The question was at which biaxial strain in the (001) plane the mean nearest-neighbour distance of WAs2 (C2/m) came to 2.5331 Å, within 0.0010 Å. This was answered by HSE06 calculations in the unnamed plane-wave code. Only the settings -1, -0.5, 0, +0.5 and +1 % were available for runs.

The series began at 0 %, with a result of 2.5202 Å. So far the result was too low. It is known that stretching a crystal usually moves its atoms apart. On that basis +0.5 % was chosen next. It gave 2.5269 Å. From a straight line through the last two points, the target lay at about +0.96 %. At +1 %, the nearest available setting, the result was 2.5337 Å. That met the target within the tolerance. The search was closed after three runs.